## On the dependence of the volume per atom of ZnS (zinc blende) on biaxial strain in the (110) plane

For ZnS (zinc blende), we seek the biaxial strain in the (110) plane that brings the volume per atom to 19.6 Å³, allowing a deviation of 0.1 Å³. The values come from VASP 6.6.1 calculations with PBEsol. Calculations are available at -1.5, -0.75, 0, +0.75 and +1.5 % and at no other settings.

At +0.75 %, the starting point, the result is 19.4 Å³. It is known that stretching a crystal usually gives it more volume. Given a value that is too low, the search turns to +1.5 %, where the result is 19.6 Å³. Here the result agrees with the target of 19.6 Å³ to within the tolerance, and the search closes after two runs.